The aim is to find the biaxial strain in the (0001) plane at which TiSn2Se6 (R-3) has a volume per atom of 23.82 Å³, within 0.01 Å³. The runs use PBE+D3(BJ) in GPAW. Runs can be made at -1.5, -1, -0.5 and 0 % only.

At 0 %, the first result is 23.90 Å³. So far the value was too high. The search moved to -1 % because stretching a crystal usually gives it more volume. This run gave 23.73 Å³. A straight line through the last two runs reaches the target at about -0.47 %. The nearest available setting is -0.5 %. It gives 23.82 Å³. This is within the tolerance, and the search ended.